### Crystals that contain silicon screened by band gap

Question: which of the 11 crystals that contain silicon has a band gap of 2.9 eV, within 0.1 eV? The band gap is calculated with PBE in ABINIT, one candidate at a time. The table lists the volume per atom of each candidate as obtained in earlier calculations.

```
candidate	volume per atom (Å³)
SiGe (R-3m)	22.0
Si2Ge (P3m1)	21.4
Si5C3 (P-43m)	12.7
Zr2TiSiO8 (Cmm2)	11.1
SiGeSn2O8 (Imm2)	10.7
Zr2HfSiO8 (Cmm2)	11.6
NbRuSi (half-Heusler)	17.2
Li2SiO3 (Cmc2_1)	10.1
ScNbSi2O8 (I-4m2)	10.6
SnSiO4 (C222_1)	17.5
WSi (WC type)	15.0
```

Earlier results for crystals that contain silicon show that those with a larger volume per atom mostly have a smaller band gap. This guides the choice among the candidates.

1. The first candidate is Li2SiO3. Its band gap: 5.2 eV.
2. Since the last result is too high, the next candidate has a larger volume per atom: NbRuSi, at 17.2 Å³, giving 0.0 eV.
3. The linear estimate for the volume per atom is about 13.2 Å³, and of the remaining candidates Si5C3 comes nearest, with 12.7 Å³. It gives 0.0 eV.
4. Since the last result is too low, the next candidate has a smaller volume per atom: ScNbSi2O8, at 10.6 Å³, giving 2.9 eV.

This crystal is the one sought, and the search ends.